Target: a density of 6.2 g/cm³, within 0.2 g/cm³, among 12 crystals that contain zirconium. Calculations run one candidate at a time, with PBE in VASP.

Candidates with their known mean atomic mass:

```
candidate          mean atomic mass (u)
ZrHf2TaSi8 (C222)                    71
ZrAl5C6 (C2/m)                       25
ZrHf3N4 (C2/m)                       85
ZrPtSi (Pnma)                       105
Zr3GeSn2 (Cm)                        97
ZrPtP2Cl2 (P2/m)                     70
ZrFe2PbO6 (R3)                       51
BaSrZr2O6 (I4mm)                     50
Sr2ZrHfO6 (Pmna)                     54
ZrTiSi4 (Amm2)                       42
ZrGeN2 (R-3m)                        48
ZrTaSiGe (Pmn2_1)                    93
```

The choice follows earlier results for crystals that contain zirconium: those with a higher mean atomic mass mostly have a higher density as well.

ZrHf2TaSi8 is calculated first and gives 7.4 g/cm³. Since the value is too high, Sr2ZrHfO6 is tried next for its lower mean atomic mass of 54 u. It gives 6.4 g/cm³. The search ends here, with this crystal as the answer.